**Setting the mean nearest-neighbour distance of SiGe3 (P3m1) by biaxial strain in the (0001) plane**

This search finds the biaxial strain in the (0001) plane that gives SiGe3 (P3m1) a mean nearest-neighbour distance of 2.434 Å, within 0.002 Å. Each run is an r2SCAN calculation in GPAW 26.7.0. No setting other than -1.5, -0.75, 0, +0.75 and +1.5 % can be run.

At 0 %, the first run yields 2.419 Å. The value so far is too low. Since stretching a crystal usually moves its atoms apart, the next run uses +0.75 %, which gives 2.427 Å. A straight line through the two latest results meets the target near +1.41 %, so the next run uses +1.5 % and gives 2.434 Å. The value falls within the tolerance, and no further runs are needed.